Using PBE+D3(BJ) in VASP 6.6.1, runs at several settings of the pressure are made until the minimum direct gap of NbBiC2 (P6_3mc) lies within 0.007 eV of 0.933 eV. The available settings are limited to 0, 0.5, 1 and 2 GPa.

The first run, at 0 GPa, gives 0.977 eV. Settings on only one side remain after the first run, at an extreme setting, returned a value that is too high. Running 1 GPa next gives 0.896 eV.

Drawing a straight line through the last two results gives about 0.54 GPa for the target. We use 0.5 GPa, the nearest available setting, and obtain 0.934 eV. This run is within the tolerance, and the search concludes after three runs.